We wanted to find the pressure at which the band gap of MgZnO2 (Cm) came to 1.98 eV, within 0.01 eV, and answered this with PBEsol calculations in VASP 6.6.1. Calculations were limited to the settings 0, 2, 4 and 6 GPa.

The search started with a run at 4 GPa, which gave 1.94 eV.

The value was too low. Since one run could not tell us the direction, we tried 6 GPa next and obtained 1.98 eV. The result was close enough to 1.98 eV, within the tolerance, and the search stopped here.